Finding a crystal with a set volume per atom among crystals of space group P4/mmm

Among 13 crystals of space group P4/mmm, one with a volume per atom of 12.90 Å³ is sought. The tolerance is 0.80 Å³. Candidates are calculated one after another with optB88-vdW in VASP. The mean atomic mass is known for all candidates. The table lists it.

```
candidate  mean atomic mass (u)
Tl2BrCl                  131.03
Sn2TeSe                  111.00
Al5Ag                     40.46
Ba2TiNbO6                 51.14
MgCo3O4                   33.14
Pb2SeS                   131.36
MgZn3O4                   35.56
MnNi6Pt                   75.27
Al3NiCu2                  44.46
GaNi5P                    56.31
Ba2GaSbO6                 56.21
NbRh                      97.91
MgZnTe2                   86.22
```

For crystals of space group P4/mmm, earlier results link mean atomic mass and volume per atom. A higher value of one mostly comes with a higher value of the other. The choice of candidates follows this.

1. The first candidate is MgZnTe2. Its volume per atom comes out as 25.45 Å³.
2. This result is too high. A crystal with a lower mean atomic mass is therefore next. This is MgCo3O4, with a mean atomic mass of 33.14 u. It gives 9.27 Å³.
3. A straight line through the last two results puts the target at a mean atomic mass of about 45.05 u. Among the remaining candidates, Al3NiCu2 comes nearest, at 44.46 u. It gives 12.85 Å³.

The tolerance is met. The search ends after three runs.